For Ta3AlCo8 (C2/m), the pressure is sought at which its lattice parameter b comes to 5.2871 Å, within 0.0020 Å, by means of EAM calculations performed with LAMMPS. Calculations are available only at 0, 1.5, 3 and 4.5 GPa, so the answer can be given only in terms of these settings.

Starting at 0 GPa, the first run returns 5.3160 Å.

The value obtained so far is too high, and since pressure usually shortens the lattice parameters, the next run was placed at 1.5 GPa, which gave 5.3014 Å.

Drawing a straight line through the two most recent runs places the target at roughly 3.0 GPa, so the next run is made at the nearest available setting, 3 GPa, and gives 5.2877 Å.

This falls within the tolerance around the target of 5.2871 Å, so the search closes after three runs.